I search 12 crystals of space group P2_1/m for a minimum direct gap of 4.304 eV, within 0.300 eV, calculating each candidate in turn with GLLB-SC in GPAW 26.7.0. The crystal structures used here had been relaxed beforehand with PBE.

For every candidate, the mean atomic mass is known in advance and given below.

```
candidate   mean atomic mass (u)
GeSn2N4                     52.3
Hf2GeN4                     69.4
ZrHfO4                      55.6
MgSn2O3                     51.6
Sn2PbTe2Se                 129.8
ZrTiS4                      44.6
Ge2SnN4                     45.7
ZrHfSe4                     97.6
NaHO                        13.3
Ge2SiN4                     32.8
GeSn2Te2Se                 107.4
TaNbO5                      50.6
```

In earlier results for crystals of space group P2_1/m, the minimum direct gap mostly went down when the mean atomic mass went up. This guides the search.

I start with Sn2PbTe2Se, which gives 0.500 eV.

The result is below the target. Next is Hf2GeN4, with a lower mean atomic mass of 69.4 u, which gives 2.970 eV.

A linear estimate from the last two results gives a mean atomic mass of roughly 36.8 u. The closest remaining candidate is Ge2SiN4 (32.8 u), which yields 4.358 eV.

With this crystal the search is complete after three runs.